At which biaxial strain in the (10-10) plane does the minimum direct gap of ZnAlAsS (R3m) reach 1.676 eV, within 0.020 eV? Calculations with r2SCAN in the unnamed code answer this. We are restricted to runs at 0, +1, +2 and +3 %.

A first run is made at 0 %, and it gives 1.818 eV. Next comes +2 %, which gives 1.552 eV. It is chosen because the first run, made at the extreme setting, gave a value that was too high, so only settings on the opposite side are left to try. A linear estimate based on the last two runs gives about +1.1 %. Running at the nearest setting, +1 %, yields 1.688 eV. This is within the tolerance of the target, so the search ends here.

The table below lists every run described above, in the order in which it was made.

| strain (%) | minimum direct gap (eV) |
|---|---|
| 0 | 1.818 |
| 2 | 1.552 |
| 1 | 1.688 |